The aim was to find the strain along [100] under uniaxial stress for which the band gap of BaPO3 (P2_1/c) equals 5.815 eV to within 0.003 eV. To this end, rSCAN calculations were run with VASP 6.6.1. The geometries used were obtained from a preceding relaxation with PBEsol. For this search, computations are limited to the settings -1.5, 0, +1.5 and +3 %.

At −1.5 %, a value of 5.820 eV was obtained in the first run. A value above the target was obtained in the first run, which used a setting at one end of the range. The search is therefore continued on the one remaining side, with +1.5 %. The result is 5.782 eV. The runs at −1.5 % and +1.5 % lie on either side of the target. Accordingly, 0 % was tried next, yielding 5.806 eV. No setting reaches the target within the tolerance. The target of 5.815 eV lies between the results for the neighbouring settings −1.5 % and 0 %, but neither result is close enough. The closest is obtained with −1.5 %, at 5.820 eV. A straight line between the two results reaches the target at about −1.0 %.